Using PBE in VASP 6.6.1, we will search for the biaxial strain in the (0001) plane at which the mean nearest-neighbour distance of Ga5Sb2As3 (R3m) comes to 2.536 Å, allowing a deviation of 0.001 Å. Before you choose, check which settings are available. The calculations exist only for -1, -0.5, 0, +0.5 and +1 %.

Starting at 0 %, the result is 2.528 Å.

So far the value is too low. Since stretching a crystal usually moves its atoms apart, the next setting should lie on the side this points to, so we try +1 %. It gives 2.535 Å. That is within the tolerance of the target, so the search is finished.